For Cu2SiSeS2 (Imm2), the thickness of a film with (010) faces is adjusted until the electron affinity comes to 3.777 eV, within 0.005 eV. The electron affinity is calculated with HSE06 in VASP. Runs are available only at 5.5, 11, 16.5 and 22 Å.

The search starts at 22 Å. The result is 3.872 eV. The starting setting was the most extreme one available. Its value exceeded the target. Settings on the far side do not exist, so the search moved the other way. With 11 Å, the value is 3.796 eV. The value moved toward the target but fell short. So the next run goes further, to 5.5 Å. It gives 3.774 eV. This value lies close enough to the target of 3.777 eV. The search is complete.